# Step by step: choosing the strain along [111] under uniaxial stress for a wanted volume per atom in Al6Cd4SO12 (I-43m)

In this example, the question is at which strain along [111] under uniaxial stress the volume per atom of Al6Cd4SO12 (I-43m) reaches 15.200 Å³, within 0.008 Å³. To answer it, we run calculations with PET-OMat-S+D3(BJ) in UPET. For this question, the allowed settings are -3, -2, -1 and 0 %. A run at any other setting is not possible.

To begin, a run at -3 % yields 15.095 Å³. So far the value is too low. Since stretching a crystal usually gives it more volume, the next setting should lie on the side this points to, so we try -2 %. It gives 15.147 Å³. Next, we draw a straight line through the last two points. It meets the target near -1.0 %, so we run at -1 %, the closest setting, and get 15.198 Å³. Here the result matches the target of 15.200 Å³ within the tolerance, and the search ends.